**Screening crystals that contain cadmium by bulk modulus**

This search looked for a bulk modulus of 109 GPa, within 5 GPa, among 9 crystals that contain cadmium. The bulk modulus was computed candidate by candidate with SevenNet-0 in SevenNet 0.13.0. The formation energy of each candidate was known from earlier calculations and is listed below.

| candidate | structure | formation energy (eV/atom) |
|---|---|---|
| MgZn6CdO8 | Cm | -1.554 |
| Li4Mg2ZnCdAg8 | P2/m | -0.217 |
| CdSi2SnO7 | C2 | -2.208 |
| MgAl2Ga2CdO8 | Imm2 | -2.312 |
| Ba3InCdSb4 | Cm | -0.809 |
| Mg6Zn3CdO10 | Pm | -2.123 |
| Cd6Te3SeS2 | P31m | -0.534 |
| MgZn2CdTe4 | Cm | -0.588 |
| CdF2 | fluorite | -2.157 |

The search drew on earlier results for crystals that contain cadmium, in which a higher formation energy mostly coincided with a lower bulk modulus.

Candidate 1, Ba3InCdSb4, gave a bulk modulus of 25 GPa. Since the value fell short of the target, Mg6Zn3CdO10 was chosen for its lower formation energy of -2.123 eV/atom. Its result was 152 GPa. A straight line through the two latest results set the target near a formation energy of -1.678 eV/atom, so MgZn6CdO8, at -1.554 eV/atom, was calculated next. It gave 125 GPa. The search, aimed at 109 GPa, stopped with no candidate left to try in the indicated range. The data collected and the rule guiding the search put the formation energy of the wanted crystal between -1.554 eV/atom and -0.809 eV/atom. The closest value obtained was 125 GPa, for MgZn6CdO8.